Goal: find the strain along [1-100] under uniaxial stress at which the minimum direct gap of SiGe (P3m1) reaches 0.434 eV, within 0.001 eV. Calculated with LDA in VASP. The available settings are -0.5, 0, +0.5 and +1 %. Nothing in between can be run.

Initial setting 0 %. Got 0.431 eV. Too low. Probe at +0.5 % to find the direction. It gives 0.373 eV. Wrong way. Tried the other side, at -0.5 %: 0.434 eV. The result is within the tolerance. The search is finished after three runs.